Searching among crystals that contain phosphorus for a given maximum zone-centre phonon frequency without LO shift

The task is to find, among 11 crystals that contain phosphorus, one whose maximum zone-centre phonon frequency without LO shift is 873 cm⁻¹ within 20 cm⁻¹. Candidates are calculated one by one with r2SCAN, using the unnamed plane-wave code. The table that follows lists the volume per atom of each candidate, taken from earlier calculations.

```
candidate,structure,volume per atom (Å³)
Zn2GaPN4,I-4,10.6
YPO4,I4_1/amd,12.0
In4AsP3,R3m,26.4
CuSiP2,I-42d,17.7
GaIn3P4,P3m1,24.4
AlIn2P3,Imm2,23.8
InP,P4_2/mnm,27.1
CuP2,P2_1/c,16.0
AgP2,P2_1/c,18.9
GaP,wurtzite,20.3
Ga4AsP3,R3m,20.9
```

In the search that follows, one guide is the trend seen earlier for crystals that contain phosphorus: where the volume per atom is larger, the maximum zone-centre phonon frequency without LO shift is mostly lower.

A first calculation, for CuP2, yields a maximum zone-centre phonon frequency without LO shift of 491 cm⁻¹. Below the target as it is, this result calls for a crystal with a smaller volume per atom. The choice falls on Zn2GaPN4, with 10.6 Å³, which gives 884 cm⁻¹. That matches the target of 873 cm⁻¹ within the tolerance, so this is the crystal that was looked for.